Search among 13 indium-doped crystals for a maximum gap near the Fermi level of 1.062 eV within 0.070 eV, calculating one candidate at a time with LDA in CP2K. From earlier calculations, the candidates have the following changes in volume per atom.

```
candidate  crystal structure                                                                defect  change in volume (%)
SiS2               CdI2 type                                            In-doped, cell of 27 atoms                   3.5
GeSnO4               P-42_1m                                            In-doped, cell of 24 atoms                   1.7
ZnS              zinc blende                                            In-doped, cell of 32 atoms                   2.9
Si4SnC5                 P3m1                                            In-doped, cell of 40 atoms                   0.0
GaAs             zinc blende                                            In-doped, cell of 54 atoms                   0.9
AlGaAsP                 Pmm2                                            In-doped, cell of 32 atoms                   1.3
ZnCu2GeS4             Pmn2_1                                            In-doped, cell of 32 atoms                   1.8
Pb2SeS                  R-3m                                            In-doped, cell of 28 atoms                  −1.0
GaAgTe2                I-42d                                            In-doped, cell of 32 atoms                   1.3
TiO2                P4_2/mnm   In-doped, +1.2% biaxial strain in the (001) plane, cell of 24 atoms                   2.1
SiGeO4                   I-4  In-doped, +2.25% biaxial strain in the (001) plane, cell of 24 atoms                   3.3
Y2CdS4                spinel                                            In-doped, cell of 28 atoms                   0.1
Al2CdS4               spinel                                            In-doped, cell of 28 atoms                   2.2
```

Among indium-doped crystals, a larger change in volume per atom has mostly gone with a larger maximum gap near the Fermi level in earlier results. The choice follows this.

Beginning with In-doped GaAs, the result is 0.362 eV.

That is too low, so the next candidate has a larger change in volume per atom: In-doped ZnCu2GeS4, with 1.8 %. It gives 0.569 eV.

The result is too low, so In-doped Al2CdS4 follows, its change in volume per atom larger at 2.2 %. Result 2.018 eV.

The result is too high, so In-doped TiO2 follows, its change in volume per atom smaller at 2.1 %. Result 1.884 eV.

The search ended without a match after four runs. From the results so far and the search rule, the wanted crystal should have a change in volume per atom between 1.8 % and 2.1 %, but no untried candidate falls in that range. The closest result was that of In-doped ZnCu2GeS4, at 0.569 eV.